Which of 12 crystals that contain carbon has a mean nearest-neighbour distance of 2.1637 Å, within 0.0200 Å? The mean nearest-neighbour distance is calculated for one candidate at a time, with PBEsol in Quantum ESPRESSO.

The mean atomic mass of each candidate is already known. It is listed below.

```
candidate  structure  mean atomic mass (u)
HfNb2CN2        Immm                 67.39
Hf3CN            R3m                112.30
HfTa2C3         Cmcm                 96.07
Ti2TaC2N        I4mm                 52.45
MnCrB7C           Pm                 19.46
Zr3SnC4        P-43m                 55.05
Y2CF            R-3m                 52.21
TaRuCN           R3m                 77.01
Zr2NbCN2          Pm                 52.56
VMoC2           R-3m                 42.73
Zr2VCN2         Imm2                 45.57
In2C3N6         R-3c                 31.79
```

Among crystals that contain carbon, a higher mean atomic mass mostly goes with a larger mean nearest-neighbour distance, according to earlier results. The search made use of this. The search starts with Zr3SnC4. The result is 2.1838 Å. The result is above the target. So the next candidate has a lower mean atomic mass: Zr2NbCN2, at 52.56 u. It gives 2.1773 Å. The crystal meets the condition. The search took two runs.